The pressure at which SiO2 (C222_1) reaches the wanted density

For SiO2 (C222_1), we want a density of 2.24 g/cm³ (within 0.02 g/cm³) and ask which pressure gives it. Calculations with MACE-MPA-0 in MACE were used to find out. The calculations could be done at 0, 1.5, 3 and 4.5 GPa only.

At 0 GPa, the result is 2.10 g/cm³. So far the value is too low. We know that pressure raises the density, so the next step was 1.5 GPa, which gave 2.25 g/cm³. That is within the tolerance, so the search stops here.